**Finding the biaxial strain in the (10-10) plane at which ScInN2 (R-3m) reaches a given minimum direct gap**

In this exercise, the biaxial strain in the (10-10) plane is varied until the minimum direct gap of ScInN2 (R-3m) equals 2.67 eV within 0.03 eV. The values are calculated with r2SCAN using VASP. It should be mentioned that the crystal structures had been relaxed with PBEsol before these values were calculated. The search is restricted to the settings at which runs can be performed, namely -2.4, -1.2, 0, +1.2 and +2.4 %.

We begin at 0 %, which yields 3.11 eV. This value is too high. One run alone cannot show which way to go, so we next calculate at −2.4 %, with the result 3.26 eV. The last step went in the wrong direction, so the next run is made on the other side, at +1.2 %. It gives 2.90 eV. Drawing a straight line through the two most recent points, we expect the target at roughly +3.5 %. The closest setting we can use is +2.4 %. It gives 2.66 eV. The result therefore meets the target within the tolerance. In total, four runs were needed.